Search over biaxial strain in the (001) plane for the density of Ge2BiSb3Te8 (Pm)

Goal: find the biaxial strain in the (001) plane at which the density of Ge2BiSb3Te8 (Pm) reaches 6.54 g/cm³, within 0.01 g/cm³. Calculations with rev-vdW-DF2 in VASP 6.6.1. The grid of settings is fixed at -2.4, -1.6, -0.8 and 0 %, so every run has to use one of these.

Run 1: -0.8 %, result 6.59 g/cm³.

Current result: too high. Because stretching a crystal usually lowers its density, 0 % is the setting to try next. The run gives 6.54 g/cm³.

The target is met within tolerance after two runs. No further runs.